The question is which of 13 crystals that contain germanium has a volume per atom of 23.6 Å³, within 0.5 Å³. The volume per atom is calculated with PET-MAD-S 1.6 in UPET 0.3.1, one candidate at a time.

The search can draw on the mean atomic mass, which is known for every candidate:

| candidate | structure | mean atomic mass (u) |
|---|---|---|
| Si3Ge4Sn2C | Cm | 62.42 |
| Si4GeSn3C8 | R3m | 39.82 |
| Si7Ge2Sn3C2 | Cm | 51.57 |
| SiGeO4 | F-43m | 27.45 |
| Ge5C3 | Pm | 49.90 |
| CoPd3Si3Ge | Pm | 66.88 |
| Ge4Sb2IBr | Cm | 92.61 |
| TaSi2Ge2PbC2 | P2 | 76.70 |
| Si3Ge4Pb | P3m1 | 72.75 |
| Rb2Ge2H5Br | P4/mmm | 40.11 |
| GeSn | P2 | 95.67 |
| Al4GeC2 | R3m | 29.23 |
| BaSiGe | I4_1md | 79.35 |

Among crystals that contain germanium, a higher mean atomic mass mostly goes with a larger volume per atom, according to earlier results. The search uses this trend to pick the next candidate.

For Al4GeC2, the first candidate, the result is 14.0 Å³.

This is too low, so a crystal with a higher mean atomic mass is next: Si3Ge4Pb, with 72.75 u. It gives 23.9 Å³.

This crystal meets the target of 23.6 Å³, so the search ends after two runs.